For SiO2 (C222_1), we search for the strain along [001] under uniaxial stress that gives a volume per atom of 15.395 Å³ within 0.020 Å³. The runs use PBEsol in GPAW. Calculations are available only at 0, +1, +2 and +3 %.

The search begins at +3 %, with a result of 15.698 Å³.

The current result is too high. It is known that stretching a crystal usually gives it more volume. The search therefore moves to +1 %, which gives 15.397 Å³. The target is reached within the tolerance. In total, two runs were made.